I want the pressure at which the band gap of ZnCO3 (R-3c) reaches 3.84 eV, within 0.01 eV. I calculate it with optB88-vdW in Quantum ESPRESSO. Structural relaxation was done separately, with PBEsol. I can only run the calculation at 0, 5, 10, 15 and 20 GPa.

The first run, at 0 GPa, gives 3.75 eV.

Since the first run sat at an extreme setting and gave too low a value, only one direction is left to search. The next run used 5 GPa. It gave 3.84 eV.

This result is within the tolerance, so no further runs are needed.